Calculations with PBE+D3(BJ) in GPAW were used to determine the biaxial strain in the (0001) plane at which the maximum zone-centre phonon frequency without LO shift of Ga4TeSeS2 (P3m1) reaches 320 cm⁻¹, within 1 cm⁻¹. No settings other than -1.6, -0.8, 0, +0.8 and +1.6 % were considered in the calculations.

At 0 %, the first run yields 328 cm⁻¹. As the value is too high and a single run gives no direction, a further run at -0.8 % is required. It gives 334 cm⁻¹. A straight line through the last two runs reaches the target at about +1.07 %. The nearest available setting is +0.8 %, which gives 322 cm⁻¹. Since the target was approached but not reached, the setting is moved further, to +1.6 %. This gives 316 cm⁻¹. Although 320 cm⁻¹ is bracketed by the results for +0.8 % and +1.6 %, which are neighbouring settings, neither result is close enough to it. No finer setting is available. The best result is 322 cm⁻¹, for +0.8 %, and linear interpolation puts the target at about +1.07 %.